### The pressure needed for a chosen volume per atom in Nb2AlC (P6_3/mmc)

For Nb2AlC (P6_3/mmc), which pressure brings the volume per atom to 14.479 Å³, within 0.020 Å³? We calculate it with PBE, using VASP. The settings we can actually compute are 0, 2, 4 and 6 GPa, and no others.

At 0 GPa the result is 14.643 Å³.

The value so far is too high. Since pressure lowers the volume per atom, the next setting to try is 2 GPa, and it gives 14.481 Å³.

That is within the tolerance, so the search stops here.